At which biaxial strain in the (0001) plane does the band gap of GaAlAs2 (P3m1) come to 1.033 eV, within 0.030 eV? We find out with r2SCAN in VASP 6.6.1. Our data set gives results at 0, +1.2, +2.4 and +3.6 % only.

We start at 0 %. The result is 1.436 eV. The first run used a setting at one end of the range and gave a value that is too high. Only settings on one side remain. The next run therefore uses +2.4 %, which gives 1.052 eV. We are within the tolerance now, and the search stops after two runs.